We have 15 crystals of space group I4/m. We want one whose elastic constant C33 is 155.92 GPa, give or take 20.00 GPa. The elastic constant C33 comes from PET-OMAD-S calculations in UPET, one crystal after another.

Here is the mean nearest-neighbour distance for each candidate, taken from earlier calculations.

| candidate | mean nearest-neighbour distance (Å) |
|---|---|
| Mg4Sc | 3.099 |
| Li4WO4 | 1.886 |
| AgW4 | 2.720 |
| Cs5Br4Cl | 3.515 |
| ScAg4 | 2.881 |
| Ba2CaReS6 | 2.539 |
| Re5As4 | 2.487 |
| YAl4N5 | 1.980 |
| In2Te5 | 2.858 |
| Sc4AlN5 | 2.155 |
| Ba2CaMoO6 | 2.127 |
| Ta4WC5 | 2.195 |
| Y5AuTe4 | 2.934 |
| Hf5CN4 | 2.243 |
| Ni4Mo | 2.504 |

Among crystals of space group I4/m, earlier results link mean nearest-neighbour distance and elastic constant C33: those with a larger mean nearest-neighbour distance mostly have a lower elastic constant C33. This helps us pick.

We start with Hf5CN4. The result is 581.00 GPa.

Above the target. Next candidate: Mg4Sc, with a larger mean nearest-neighbour distance of 3.099 Å. Result: 62.66 GPa.

A straight line through the last two results reaches the target at a mean nearest-neighbour distance near 2.945 Å. The closest candidate still left is Y5AuTe4 (2.934 Å), which gives 160.46 GPa.

This crystal meets the target of 155.92 GPa. The search ends after three runs.